At which biaxial strain in the (001) plane does the density of Sc3InN4 (Pmm2) come to 4.590 g/cm³, within 0.005 g/cm³? Calculations with r2SCAN, run in the unnamed plane-wave code, are used to settle this. Runs are possible only at the following settings: 0, +1, +2 and +3 %.

The search begins at 0 %, where the calculation gives 4.626 g/cm³. It is known that stretching a crystal usually lowers its density. With the value so far too high, the workflow continues on the side this indicates and calculates +1 %, which yields 4.588 g/cm³. Since the result falls inside the tolerance, the search is complete after two runs.